Which of 8 crystals of four elements has a band gap of 3.17 eV, within 0.20 eV? The band gap is calculated for one candidate at a time, with MN12-SX in VASP 6.6.1. Geometry relaxation was done separately, using HSE06.

Candidates and their known mean atomic mass:

```
candidate,structure,mean atomic mass (u)
LaYSi2O7,C2/m,36.00
Mg2InAgS4,I-42m,49.94
Cu4SiGeS6,P1,45.60
Zn3SiGe2P6,C2,46.28
Sc3Al3WO12,R3,31.14
Sc3Ga3WO12,R3,37.89
Mg2GaAgS4,I-42m,44.31
LaYSi2O7,C2,36.00
```

The search relies on earlier results for crystals of four elements. In these, the band gap is mostly smaller where the mean atomic mass is higher.

Mg2InAgS4 is calculated first. It gives 2.66 eV. Too low. So the next pick has a lower mean atomic mass. Zn3SiGe2P6, with 46.28 u, gives 0.84 eV. The result for Zn3SiGe2P6 moved away from the target, against the rule of thumb. The mean atomic mass is not all that counts. The search goes on. With the value below the target, we moved to LaYSi2O7 (C2/m), whose mean atomic mass of 36.00 u is lower, and found 6.00 eV. The result is above the target. Mg2GaAgS4 has a higher mean atomic mass (44.31 u) and is tried next. It gives 3.25 eV. This is the crystal that was looked for. The search ends here.